This search asks which pressure gives Li2O (antifluorite) a lattice parameter a of 4.4724 Å, with a tolerance of 0.0060 Å. The answer comes from a series of calculations with LDA in GPAW 26.7.0. Only 0, 3, 6 and 9 GPa are available as settings for the runs, and any answer must be chosen from among them.

At 3 GPa, the starting point of the search, the result is 4.5142 Å. Because the current value is too high, we need to push it the other way. Here a basic physical fact helps: pressure usually shortens the lattice parameters. Following it, we choose 9 GPa and obtain 4.4376 Å.

From a linear estimate based on the latest two runs, the target should be reached at about 6.3 GPa. We choose 6 GPa as the nearest setting and obtain 4.4738 Å. That result is close enough to the target, 4.4724 Å, and the search ends after three runs.

The table below lists every run described above, in the order in which we carried them out.

| pressure (GPa) | a (Å) |
|---|---|
| 3 | 4.5142 |
| 9 | 4.4376 |
| 6 | 4.4738 |